The density of crystals of space group Pm and the search for a target value

Which of 12 crystals of space group Pm has a density of 8.45 g/cm³, within 0.20 g/cm³? This is found by calculations with MACE-MPA-0 in MACE, one candidate at a time. The mean atomic mass of each candidate is available beforehand. It is shown here.

| candidate | mean atomic mass (u) |
|---|---|
| MgCuO2 | 29.96 |
| Ni3Ag3Sn2 | 92.14 |
| ZrSi4GeN8 | 27.73 |
| PdPt2RuSi2Ge2 | 99.89 |
| Co2NiRuGe4 | 71.02 |
| Co3PtSiGe3 | 77.23 |
| NaLiMn2S4 | 33.51 |
| Ga2AsP | 61.34 |
| Al2Ga2SbAs3 | 67.49 |
| MnFeCoNi2 | 57.42 |
| Si3Ge4Sn | 61.69 |
| NiCu3Ag2Sn2 | 87.81 |

For crystals of space group Pm, earlier results indicate that mean atomic mass and density mostly rise together. The candidates are chosen with this in mind. A first calculation is made for Al2Ga2SbAs3. It gives 4.51 g/cm³. The value is too low. The next candidate, PdPt2RuSi2Ge2, has a higher mean atomic mass (99.89 u). For it, 10.68 g/cm³ is obtained. The last two results are joined by a straight line. It meets the target near a mean atomic mass of 88.18 u. So NiCu3Ag2Sn2 is taken, at 87.81 u, and gives 9.22 g/cm³. A linear estimate points to a mean atomic mass of about 81.44 u. Among the remaining crystals, Co3PtSiGe3 is closest (77.23 u). For it, 9.34 g/cm³ is found. The result for Co3PtSiGe3 does not follow the rule of thumb. It is further from the target. More than the mean atomic mass must matter. The search continues. As the result exceeds the target, the next candidate should have a lower mean atomic mass. Co2NiRuGe4, with 71.02 u, yields 8.46 g/cm³. This crystal meets the requirement. The search is finished after five runs.